Using VASP and PBE, we look for the biaxial strain in the (001) plane at which the calculated mean nearest-neighbour distance of Ti4Co5Pt (P4/mmm) equals 2.514 Å, allowing a deviation of 0.002 Å. The calculations in this exercise can only be run at the following settings: 0, +1, +2 and +3 %.

At 0 %, where we start, the calculation gives 2.502 Å. Since the value is too low and stretching a crystal usually moves its atoms apart, there is no need to test settings on the other side. The next run, at +2 %, produces 2.524 Å. A straight line through the last two runs reaches the target at about +1.1 %. The nearest available setting is +1 %, and it gives 2.514 Å. This meets the target of 2.514 Å within the tolerance, and the search is complete.